The question addressed here is what share of Co replaced by Ir gives YCo5 (P6/mmm) a lattice parameter a of 5.06 Å, within 0.02 Å. It is answered by a sequence of PBEsol calculations in GPAW. Calculations are available only at the following settings: 0, 40, 80 and 100 %.

A first calculation at 100 % returns 5.22 Å.

At the extreme setting used first, the value was too high. This leaves only the settings on one side to be tried. The run at 40 % gives 4.99 Å.

The target thus lies between the results at 40 % and 100 %, so the next run is made at 80 %, between the two. It gives 5.07 Å.

The result is within the tolerance, so no further run is needed. In total, three runs were made.